**Crystals that contain iron: picking one by its volume per atom**

Our task is to find, among 9 crystals that contain iron, a crystal with a volume per atom of 11.797 Å³, within 0.200 Å³. Each candidate gets its own PBEsol calculation in the unnamed plane-wave code.

Here is the mean atomic mass for all the candidates, known before we begin:

| candidate | structure | mean atomic mass (u) |
|---|---|---|
| Fe3Ni4Pd3Pt2 | P2/m | 92.64 |
| FeCo2Pd | Pmmm | 70.03 |
| ZnFe2Co4Si | P4/nmm | 55.11 |
| Fe4C3O | R-3m | 34.43 |
| MnFe4Ni5 | P2/m | 57.18 |
| InFe3C | Pm-3m | 58.87 |
| FeNiB2 | Amm2 | 34.04 |
| FeCo5 | P-6m2 | 58.42 |
| Fe2Co3Pt | Pmm2 | 80.59 |

Among crystals that contain iron, a higher mean atomic mass mostly goes with a larger volume per atom, judging by earlier results. That guides our choice here. We begin with FeCo5 and get 10.476 Å³. The result is below the target, so we go for a higher mean atomic mass. With FeCo2Pd, at 70.03 u, we get 11.826 Å³. That matches what we want, so this crystal is our answer.